For GaAlP2 (P-4m2), which share of P replaced by N gives a lattice parameter c of 5.48 Å, within 0.05 Å? We answer this with calculations in VASP, using PBE. A run may be requested at 0, 25, 50, 75 and 100 %, but not at any other setting.

Starting at 50 %, we obtain 4.88 Å.

The value is too low. A single run cannot tell us in which direction to move, so we try 0 % next, which gives 5.50 Å.

Since this is close enough to 5.48 Å, the search ends at this point.

Between the runs, the value should equal 5.48 Å exactly at about 1.6 %, by interpolation.